### Target in-plane stress for GaIn3Se3S (P3m1): search over biaxial strain in the (0001) plane

For GaIn3Se3S (P3m1), the biaxial strain in the (0001) plane giving an in-plane stress of 0.95 GPa within 0.20 GPa is located by calculations with r2SCAN+D3(BJ) in the unnamed plane-wave code. Calculations are available only at the following settings: -2, -1, +1 and +2 %.

The first run, at +2 %, gives 1.76 GPa.
It is known that more stretching needs more tensile stress. As the value was too high, the search moved to +1 %, and the result was 0.91 GPa.
The result agrees with the target of 0.95 GPa within the tolerance, so no further runs were made.
Interpolation between the runs gives about +1.05 % as the setting for exactly 0.95 GPa.